At what biaxial strain in the (0001) plane does the mean nearest-neighbour distance of GeSnTe2 (R-3m) come to 3.0765 Å, within 0.0010 Å? This is answered by calculations with PET-OMat-S, carried out in UPET. The settings covered by the runs are -0.8, 0, +0.8 and +1.6 %. No other settings can be checked with this data.

The search starts at 0 %, where the result is 3.0676 Å.

We know that stretching a crystal usually moves its atoms apart. With the value so far too low, the next run is placed at +0.8 %. It gives 3.0761 Å. That lies close enough to the target of 3.0765 Å, so no further runs are needed.